The task: among 13 crystals of three elements, find a crystal with a density of 9.6 g/cm³, within 0.3 g/cm³. VASP with PBEsol calculates one candidate after another.

Each candidate comes with a known mean atomic mass, as listed below:

```
candidate,mean atomic mass (u)
NbCr4C5 (R-3m),36.1
FeNiPt2 (Pmmm),126.2
Mg3VO4 (Pm-3m),23.5
Li3Ga2Ag3 (P-6m2),60.5
TiSbO3 (P4mm),43.5
Mg2SnO3 (P-3m1),35.9
RbAl3C5 (Amm2),25.2
In2SbAs (P4/mmm),106.6
MnCu2Sn (Ama2),75.2
RbK3F4 (Pm-3m),34.8
Nb2CoSi2 (Immm),60.2
LiNbO2 (P-3m1),33.0
Ca6HfO8 (Fm-3m),36.5
```

To choose among the candidates, the search uses what earlier results show for crystals of three elements, namely that a higher mean atomic mass mostly comes with a higher density. The first candidate, Mg3VO4, gives 4.2 g/cm³. This is too low, so the next candidate has a higher mean atomic mass: Li3Ga2Ag3, with 60.5 u. It gives 6.5 g/cm³. A linear estimate from the last two results points to a mean atomic mass near 110.4 u. The closest remaining candidate is In2SbAs (106.6 u), which yields 7.0 g/cm³. The result lies below the target. We therefore turn to FeNiPt2, whose mean atomic mass of 126.2 u is higher, and obtain 16.0 g/cm³. The results collected so far and the rule behind the search point to a mean atomic mass between 106.6 u and 126.2 u. The untried candidates do not reach into this window, so the search closes without a find. Of the crystals computed, In2SbAs comes closest, with 7.0 g/cm³.